Goal: a volume per atom of 14.36 Å³, within 0.20 Å³, among 10 crystals that contain silicon. Method: PBEsol in the unnamed plane-wave code, applied to one candidate after another.

We already know the mean atomic mass of every candidate. It is listed below:

\begin{tabular}{lrr}
\hline
candidate & structure & mean atomic mass (u) \\
\hline
ZrSi5Ge6 & C2 & 55.62 \\
SiGe4SnN8 & C2/m & 39.24 \\
Pt2SiGe & P2\_1/m & 122.72 \\
Ta2SiC & Pmc2\_1 & 100.50 \\
Si3SnC2 & Cmc2\_1 & 37.83 \\
ZrPd6Si3Ge3 & P-6m2 & 79.38 \\
ZrW3Si8 & Cm & 72.29 \\
NiPdSi2 & Pmc2\_1 & 55.32 \\
Si2C & Cm & 22.73 \\
LuSi & Cmcm & 101.53 \\
\hline
\end{tabular}

We know something from earlier results. In crystals that contain silicon, the volume per atom is mostly larger when the mean atomic mass is higher. The search uses this. Starting with ZrPd6Si3Ge3, we obtain 15.46 Å³. We are above the target. We pick a crystal with a lower mean atomic mass. That is ZrW3Si8, with 72.29 u, and it gives 14.37 Å³. That crystal meets the target of 14.36 Å³. The search ends after two runs.